What biaxial strain in the (0001) plane brings Ca3Ag3SbAsP (P-6) to the wanted mean nearest-neighbour distance

We look for the biaxial strain in the (0001) plane that brings the mean nearest-neighbour distance of Ca3Ag3SbAsP (P-6) to 2.861 Å, allowing a deviation of 0.002 Å. Each run uses SevenNet-0 in SevenNet. Only the settings -1, -0.5, 0, +0.5 and +1 % are available for the runs, so the answer has to be one of these.

The first run, at 0 %, gives 2.845 Å. It is known that stretching a crystal usually moves its atoms apart. Since the value so far is too low, this points the search toward +1 %, and that setting gives 2.862 Å. The search is therefore complete after two runs, with the result within the tolerance. If we interpolate between the runs, exactly 2.861 Å corresponds to about +0.941 %.